The question is which strain along [001] under uniaxial stress brings the minimum direct gap of Zr3HfO8 (Pmm2) to 6.162 eV, within 0.008 eV. Each run uses HSE06@PBE in GPAW. All crystal structures had first been relaxed with PBEsol. Runs can be made at -1.2, 0, +1.2 and +2.4 % and at no other settings.

Starting at +2.4 % gives 6.329 eV. The first run used the extreme setting and gave a value that is too high, so only settings on one side remain. The next is 0 %, which gives 6.282 eV.

Going further in the same direction, to −1.2 %, gives 6.166 eV. The result lies within tolerance, and the search is complete after three runs.